This section determines the biaxial strain in the (0001) plane that brings the in-plane stress of BAs (P6_3/mmc) to 10.99 GPa, to within 1.00 GPa, using rev-vdW-DF2 as implemented in VASP. Calculations are available only at the settings -3, -1.5, +1.5 and +3 %.

The search begins at +1.5 %, where the result is 6.03 GPa. The value so far is too low. Since more stretching needs more tensile stress, the next run used +3 %, which gave 11.08 GPa. The result falls within the tolerance, which ends the search after two runs. Between the runs, an interpolated estimate gives about +2.97 % as the setting for exactly 10.99 GPa.